## Screening crystals that contain gallium for a wanted Young's modulus

The aim is to find which of 10 crystals that contain gallium has a Young's modulus of 104.9 GPa, within 4.0 GPa. The Young's modulus is calculated for one candidate at a time with PBEsol in the unnamed plane-wave code.

The table below lists the formation energy of every candidate, taken from earlier calculations.

```
candidate     structure  formation energy (eV/atom)
Al2Ga2SbAs2P         P2                       -0.30
Hf2GaC         P6_3/mmc                       -0.81
AlGa3Sb2As2          Cm                       -0.20
GaIn2B5N8            Pm                       -0.44
GaPd5P           P4/mmm                       -0.61
Ga6P5N             P31m                       -0.37
AlGa2In2P5          R3m                       -0.33
GaInP2            P-4m2                       -0.29
TaNbGa2O8            Cm                       -2.45
AlGa2AsP2          P3m1                       -0.42
```

Earlier results for crystals that contain gallium show that those with a higher formation energy mostly have a lower Young's modulus. This was used to guide the choice of the next candidate.

AlGa3Sb2As2 is calculated first, with a result of 88.3 GPa.

The value lies below the target. The next candidate, Ga6P5N, has a lower formation energy of -0.37 eV/atom and gives 142.1 GPa.

A straight line through the last two results suggests a formation energy near -0.25 eV/atom. Of those remaining, GaInP2 (-0.29 eV/atom) is closest, and it gives 102.6 GPa.

This crystal is therefore the one the search was looking for.